The share of N replaced by C at which the product of resistivity and mean free path of ZrN (rock salt) comes to 32.3 ×10⁻¹⁶ Ω m², within 1.0 ×10⁻¹⁶ Ω m², is sought. Calculations were performed with PBE in VASP. No settings other than 0, 33.3, 66.7 and 100 % were considered in the calculations.

First, a run at 0 % is performed, giving 6.7 ×10⁻¹⁶ Ω m². A value that was too low was obtained in the first run, which used one of the two extreme settings. The remaining candidates all lay on one side, and 66.7 % was taken next. The result was 14.2 ×10⁻¹⁶ Ω m². The last step did not go far enough, although in the right direction. The next run is made at 100 %, yielding 31.9 ×10⁻¹⁶ Ω m². The deviation from the target is within the tolerance. The search was therefore closed.